# Search over share of Rb replaced by Na for a prescribed mean nearest-neighbour distance of Rb (bcc)

The aim is to find the share of Rb replaced by Na at which the mean nearest-neighbour distance of Rb (bcc) reaches 4.3641 Å, within 0.0600 Å. This is determined by calculations with MACE-MPA-0 in MACE. Runs can be carried out at 0, 33.3, 66.7, 83.3 and 100 % only.

The search begins at 0 %, where the result is 4.8606 Å.

At the extreme setting used first, the computed value is too high. The remaining settings lie on a single side, and 33.3 % is taken next. It gives 4.3692 Å.

The deviation from 4.3641 Å is within the tolerance. The search is therefore complete after two runs.